Among 14 crystals of three elements, we are looking for one with a minimum direct gap of 1.9 eV, within 0.1 eV. We compute the minimum direct gap for one crystal after another, using PBE+SOC in SIESTA.

We start from what earlier calculations tell us about the formation energy of each candidate:

```
candidate	structure	formation energy (eV/atom)
Rb3BrCl2	P-6m2	-2.093
NaBrF2	R-3m	-1.706
K3BrCl2	P-6m2	-2.068
Tl3BrCl2	P-6m2	-1.047
NaIF2	R-3m	-1.793
RbKH2	P4/mmm	-0.302
RbLiH2	P4/mmm	-0.090
CsHgF3	cubic perovskite	-2.363
CsCdF3	cubic perovskite	-2.704
RbNaH2	P4/mmm	-0.180
In3BrCl2	P-6m2	-0.908
CsCaF3	cubic perovskite	-3.739
CsPbF3	cubic perovskite	-2.662
CsRbH2	P4/mmm	-0.334
```

We can use a trend from earlier results: among crystals of three elements, when the formation energy goes up, the minimum direct gap mostly goes down. So when the minimum direct gap should be smaller, we pick a candidate whose formation energy is higher.

Our first choice is RbKH2, and we get 2.8 eV.

Too high. RbLiH2, whose formation energy is −0.090 eV/atom, is higher in formation energy and gives 2.0 eV.

That settles it: this is the crystal we were looking for, found after two runs.